The task is to find, among 11 films that contain oxygen, one with an ionisation energy of 6.36 eV, within 0.10 eV. Candidates are calculated one after another with PBE in VASP. For each candidate, the mean nearest-neighbour distance is available from earlier calculations:

\begin{tabular}{lrrr}
\hline
candidate & crystal structure & film & mean nearest-neighbour distance (Å) \\
\hline
Al2O3(110) & C2/m & 11.4 Å & 1.7726 \\
Bi2SO2(101) & I4/mmm & 3.7 Å & 2.2801 \\
ZrTiO4(010) & P2\_12\_12 & 7.7 Å & 1.9267 \\
TiGe2O6(001) & C2 & 5.9 Å & 1.7146 \\
Mg2CdO3(010) & Immm & 6.7 Å & 2.1658 \\
MgWO4(001) & P2/c & 7.5 Å & 1.8590 \\
AgIO4(110) & I-42m & 14.7 Å & 1.8993 \\
Sr2ZnWO6(010) & P2\_1/c & 11.4 Å & 2.0150 \\
Ba2HfO4(001) & I4/mmm & 13.5 Å & 2.2909 \\
SiO2(100) & rutile & 14.8 Å & 1.7575 \\
Zn4S3O(10-10) & – & 13 Å, O at the surface & 2.1955 \\
\hline
\end{tabular}

For films that contain oxygen, earlier results suggest that the ionisation energy is mostly lower where the mean nearest-neighbour distance is larger. We use this as a guide.

First, Bi2SO2(101) is calculated, with a result of 5.21 eV. Since the result is below the target, the next candidate should have a smaller mean nearest-neighbour distance. We choose Mg2CdO3(010) (2.1658 Å), which gives 5.05 eV. Mg2CdO3(010) does not follow the rule of thumb, since its result lies further from the target. So the mean nearest-neighbour distance is not all that counts, and the search continues. Because the last result is too low, the next choice is ZrTiO4(010), a crystal with a smaller mean nearest-neighbour distance (1.9267 Å). It gives 6.41 eV. That is within the tolerance, so the search ends with this crystal.